The volume per atom of ZnSiB2C (Pmn2_1) as we varied the pressure

We used GPAW 26.7.0 with PBEsol to work out which pressure gave ZnSiB2C (Pmn2_1) a volume per atom of 11.4 Å³, allowing 0.1 Å³ either way. Only the settings 0, 1.5, 3, 4.5 and 6 GPa are admissible for the calculations.

The first run, at 0 GPa, gave 12.4 Å³.
At this point the value was too high. We knew that pressure lowers the volume per atom, so we moved to 3 GPa, which gave 11.7 Å³.
The linear estimate from the last two runs put the target at about 4.3 GPa, so we went to 4.5 GPa, the nearest available setting. That gave 11.4 Å³.
So 4.5 GPa did it, with 11.4 Å³.